The task is to find, among 9 crystals of space group R3m that contain arsenic, one with a lattice parameter a of 4.189 Å, give or take 0.020 Å. Candidates are calculated one by one with PBE+D3(BJ) in SIESTA.

Each candidate comes with a known mean atomic mass, listed here:

```json
[
  {"candidate": "BiAsTe2Se", "mean atomic mass (u)": 123.61},
  {"candidate": "In2AsP", "mean atomic mass (u)": 83.88},
  {"candidate": "In4As3P", "mean atomic mass (u)": 89.38},
  {"candidate": "Ga2AsP", "mean atomic mass (u)": 61.34},
  {"candidate": "AlInSbAs", "mean atomic mass (u)": 84.62},
  {"candidate": "AlGa4As5", "mean atomic mass (u)": 68.05},
  {"candidate": "Al2In3Sb2As3", "mean atomic mass (u)": 86.67},
  {"candidate": "GaInAs2", "mean atomic mass (u)": 83.60},
  {"candidate": "Al2AsP", "mean atomic mass (u)": 39.96}
]
```

Previous results for crystals of space group R3m that contain arsenic suggest a useful rule: where the mean atomic mass is higher, the lattice parameter a is mostly larger too. The search makes use of this.

Beginning with Al2AsP, we obtain a lattice parameter a of 3.949 Å.

The last result is too low. Going to a higher mean atomic mass means AlGa4As5, with 68.05 u, and its result is 4.047 Å.

The result falls short, pointing to a crystal with a higher mean atomic mass. We take In4As3P, at 89.38 u, and obtain 4.310 Å.

A linear estimate from the two latest results places the target at about 79.57 u in mean atomic mass. GaInAs2, at 83.60 u, is the closest remaining candidate, giving 4.197 Å.

This crystal is the one the search set out to find.